### Mean nearest-neighbour distance of GeC (Cm) as a function of strain along [010] under uniaxial stress

Target: a mean nearest-neighbour distance of 1.848 Å ± 0.001 Å for GeC (Cm). Parameter varied: strain along [010] under uniaxial stress. Method: PET-OMAD-S, UPET. Only the settings -1.2, 0, +1.2 and +2.4 % are available for the calculations.

The first run is made at +2.4 % and gives 1.851 Å. At this stage the result is too high, and stretching a crystal usually moves its atoms apart. Setting +1.2 % is therefore run next. It gives 1.848 Å. With this result inside the tolerance, the search is concluded.